### Finding the biaxial strain in the (010) plane that gives AlGa3As3P (Cm) a wanted minimum direct gap

For AlGa3As3P (Cm), the minimum direct gap is to be brought to 1.39 eV, within 0.03 eV, by choosing the biaxial strain in the (010) plane. Calculations with GLLB-SC in GPAW at different settings settle the question. The geometries were taken from an earlier relaxation with r2SCAN, a method different from the one used here. Calculations are available only at 0, +0.8, +1.6 and +2.4 %, so the answer has to be chosen from among these settings.

We begin at 0 % and obtain 1.72 eV. We started at one end of the available settings, and the value there is too high. Only the settings on the opposite side can help, so the next run uses +0.8 % and yields 1.57 eV. Taking the last two runs as points on a straight line puts the target at roughly +1.76 %. Running at +1.6 %, as near to that as the settings allow, gives 1.40 eV. This meets the target of 1.39 eV within the tolerance, which ends the search.

For reference, all of these runs are collected in the following table in the order they were made.

```
strain (%),minimum direct gap (eV)
0,1.72
0.8,1.57
1.6,1.40
```